Looking for a shear modulus of 144 GPa within 7 GPa among 14 crystals that contain niobium, calculating one candidate at a time with r2SCAN in the unnamed plane-wave code. Each candidate's volume per atom is known from previous calculations and listed below.

```
candidate  structure  volume per atom (Å³)
Nb2Mo3          R-3m                  16.5
NbSiC2        P6_3mc                  12.3
NbAl2Ir       P4/mmm                  15.2
TaNbRuW        F-43m                  16.1
Nb3W5          Im-3m                  16.6
NbAlC2          P3m1                  12.5
LaNbO4          P2/c                  13.8
ScNbB4        P6/mmm                   9.5
NbCo6W         P-6m2                  11.4
HfNbB4        P6/mmm                   9.5
NbGe2         P6_222                  16.2
NbMo3           Cmmm                  16.2
NbMoCN          P3m1                  10.7
NbAl5Ir2      I4/mmm                  14.9
```

Earlier results for crystals that contain niobium show that those with a larger volume per atom mostly have a lower shear modulus, which helps pick the next candidate. Starting with NbGe2: 118 GPa. Too low, so we chose NbAl2Ir, with a smaller volume per atom of 15.2 Å³. It gives 78 GPa. The result for NbAl2Ir goes against the guide, so there is more at play than volume per atom. We keep going. Since the value is too low, the next candidate should have a smaller volume per atom. We take NbSiC2, with 12.3 Å³, which gives 102 GPa. Below target. Next is NbMoCN, with a smaller volume per atom (10.7 Å³). Result: 198 GPa. A straight line through the last two results puts the target at a volume per atom of about 11.6 Å³. Of those left, NbCo6W (11.4 Å³) is closest, and it gives 145 GPa. This is the crystal we were looking for, found after five runs.